The aim is to find the share of Mo replaced by W at which MoTe2 (P6_3/mmc) has a lattice parameter c of 14.233 Å, to within 0.002 Å. The runs use rVV10 in the unnamed code. We can only run the calculations at 0, 25, 50, 75 and 100 %.

Run one is at 50 %. It gives 14.240 Å. Too high so far. To learn which way to move, we add a run at 0 %, which gives 14.224 Å. The linear estimate from the last two runs puts the target near 28 %. We run at 25 %, the closest setting available, and get 14.233 Å. That meets the target: at 25 % the value is 14.233 Å. This took three runs.

The table below lists all runs described above, in the order in which they were made.

```
share replaced (%)   c (Å)
50                  14.240
0                   14.224
25                  14.233
```